The aim is to find the pressure that brings the minimum direct gap of LuTaO4 (P-4m2) to 2.63 eV, within a tolerance of 0.01 eV. The calculations are carried out with PBEsol in VASP. Only the settings 0, 5, 10 and 15 GPa were available for the calculations.

The initial run at 0 GPa returned 2.65 eV.

Because the first run was made at the extreme setting and its result was too high, the search can proceed in one direction only. The run at 5 GPa followed and gave 2.63 eV. This result falls within the accepted tolerance around the target of 2.63 eV. No further setting was tested.